Which of 11 films with (100) faces had a work function of 3.83 eV, within 0.07 eV? The work function was calculated for one candidate at a time with PBEsol in SIESTA.

Previous calculations supplied the starting point, namely the mean nearest-neighbour distance of each candidate, listed here.

| candidate | crystal structure | film | mean nearest-neighbour distance (Å) |
|---|---|---|---|
| HfGaNi2As(100) | I4mm | 5.7 Å | 2.382 |
| CoW3Mo(100) | – | 13 Å, Co at the surface | 2.521 |
| CoNiSi4(100) | C2/m | 6.2 Å | 2.279 |
| PdPtSi(100) | I-4m2 | 10.1 Å | 2.419 |
| W2Mo3(100) | – | 13 Å, Mo at the surface | 2.622 |
| NiPdGe2(100) | Pmn2_1 | 3.5 Å | 2.454 |
| CoW2Mo2(100) | – | 13 Å, Co at the surface | 2.515 |
| TiNbO4(100) | Cmmm | 9.9 Å | 1.922 |
| Zr2Pd(100) | I4/mmm | 8.3 Å | 2.797 |
| NiSi2P3(100) | Imm2 | 10.5 Å | 2.228 |
| NbMo(100) | P2/m | 6.5 Å | 2.624 |

This rule held for films with (100) faces in earlier results: those with a larger mean nearest-neighbour distance mostly had a smaller work function. It shaped the order of the search.

The calculation for NiSi2P3(100), the first candidate, gave 5.25 eV.

Since the value was above the target, NbMo(100) was tried next, with a larger mean nearest-neighbour distance of 2.624 Å. The result was 3.39 eV.

A linear estimate from the last two results pointed to a mean nearest-neighbour distance of roughly 2.530 Å. The closest candidate left was CoW3Mo(100) (2.521 Å), which gave 4.51 eV.

Joining the last two results with a straight line suggested a mean nearest-neighbour distance near 2.584 Å. W2Mo3(100), at 2.622 Å, was the nearest remaining choice and gave 3.85 eV.

This crystal met the target, and the search ended there.